### Screening crystals of 5 elements for a chosen longitudinal speed of sound

Here is a search problem. Which of these 8 crystals of 5 elements has a longitudinal speed of sound of 5.03 km/s to within 0.10 km/s? We answer it with SIESTA at the LDA level, one candidate after another. Earlier calculations give the volume per atom for each candidate, as listed here.

| candidate | structure | volume per atom (Å³) |
|---|---|---|
| ZnAlCdAgS4 | I-4 | 20.85 |
| BaSrScTaO6 | F-43m | 13.09 |
| LiTaNbAgO6 | R3 | 11.10 |
| Mg3CdTe2SeS | Pmm2 | 28.44 |
| ScNbSiGeO8 | I-4m2 | 10.58 |
| CdCuAgGeTe4 | I-4 | 29.28 |
| Mg2ZnHgTe3S | Pmm2 | 28.83 |
| AlCdAgHgTe4 | I-4 | 31.42 |

Among crystals of 5 elements, a larger volume per atom has mostly gone with a lower longitudinal speed of sound in earlier results, which tells us where to look. The first candidate is Mg2ZnHgTe3S. Its longitudinal speed of sound comes out as 3.57 km/s. Being below the target, the result points to a smaller volume per atom. For ZnAlCdAgS4 (volume per atom 20.85 Å³), the calculation gave 4.99 km/s. That meets the target: ZnAlCdAgS4 gives 4.99 km/s, close enough to 5.03 km/s. The search took two runs.